NiPtSi2 (Pmc2_1): density against biaxial strain in the (010) plane

Search over biaxial strain in the (010) plane for NiPtSi2 (Pmc2_1). Goal: density = 9.256 g/cm³ within 0.008 g/cm³. Runs: CHGNet 0.3.0, the chgnet package. Runs are available only at 0, +0.8, +1.6 and +2.4 %.

First run at +1.6 % gives 9.182 g/cm³. Because stretching a crystal usually lowers its density, a value that is too low calls for a step toward +0.8 %. Run at +0.8 %: 9.230 g/cm³. Estimate by straight line: +0.37 %. Next run at 0 %: 9.271 g/cm³. Neither 0 % nor +0.8 % gives a value within tolerance, although the target of 9.256 g/cm³ lies between the two results and no setting exists between them. 0 % is nearer, at 9.271 g/cm³. Interpolated setting for the target: about +0.29 %.